The strain normal to the plane of Co6Cu (R-3m) should come to 0.533 %, give or take 0.100 %. We vary the biaxial strain in the (0001) plane and compute the strain normal to the plane with PBEsol in the unnamed plane-wave code. Calculations exist for -2, -1, +1 and +2 % and for no other settings.

We start at -2 %. The result is 1.107 %. The current value is too high, and a crystal that is stretched in a plane usually gets thinner across it. We therefore try +1 % and get -0.553 %. A straight line through the last two points gives about -1.0 %. The nearest available setting is -1 %. It yields 0.546 %. The value is close enough. The search ends after three runs.